Among 13 crystals of space group R3m, one with an effective electron mass of 0.425 mₑ (tolerance 0.030 mₑ) is sought. The effective electron mass is calculated candidate by candidate using PBE+D3(BJ) in VASP 6.6.1. Earlier calculations give the following band gap for the candidates:

```
candidate  band gap (eV)
TaVWMoO11           1.34
W4Se7S              0.90
MgZnBrN             1.18
GaS                 1.53
TaVMo2O11           1.32
InSb3S6             0.42
Hf2BrN2Cl           2.00
Mg2PBr              0.46
WTeSe               0.72
LaNbN2Cl2           1.68
La4Te3S3            0.88
YBiSe2S             1.20
Mg2PbI6             2.46
```

The choice is guided by earlier results for crystals of space group R3m: in these, the effective electron mass is mostly larger where the band gap is larger.

InSb3S6 is tried first and gives 0.225 mₑ. Too low, so WTeSe is chosen next for its larger band gap of 0.72 eV. Its result is 0.425 mₑ. With this result the crystal sought has been found, and the search ends.